To find the biaxial strain in the (100) plane at which Ge2SiN4 (I-42d) attains a mean nearest-neighbour distance of 1.747 Å, within 0.001 Å, we performed a series of LDA calculations with CP2K. Since runs are possible only at -2.25, -1.5, -0.75 and 0 %, the answer is restricted to these values.

The first calculation, at 0 %, gives 1.758 Å. It is known that stretching a crystal usually moves its atoms apart. As the current result was too high, this pointed to −0.75 % as the next setting, and the run there gave 1.754 Å. The straight line defined by the last two results crosses the target at approximately −2.06 %, so the next run was made at −2.25 %, the nearest available setting. It yields 1.747 Å. The result is thus within the tolerance, and the search concluded after three runs in total.

The table below lists all of the runs described above in the order in which they were performed.

<table>
<tr><th>strain (%)</th><th>mean nearest-neighbour distance (Å)</th></tr>
<tr><td>0</td><td>1.758</td></tr>
<tr><td>−0.75</td><td>1.754</td></tr>
<tr><td>−2.25</td><td>1.747</td></tr>
</table>